At which strain along [010] under uniaxial stress does the volume per atom of HfTa2NbO8 (Imm2) come to 12.157 Å³, within 0.006 Å³? Calculations with MACE-MPA-0 in MACE 0.3.16 answer this. Runs are possible at -3, -2, -1 and 0 % and at no other setting.

The first run, at 0 %, gives 12.283 Å³. With the result too high, the choice of the next setting follows from the fact that stretching a crystal usually gives it more volume. Running −2 % gives 12.194 Å³. Drawing a straight line through the last two results gives about −2.8 % for the target. The closest setting that can be run is −3 %. It gives 12.157 Å³. This meets the tolerance, and no further runs are needed.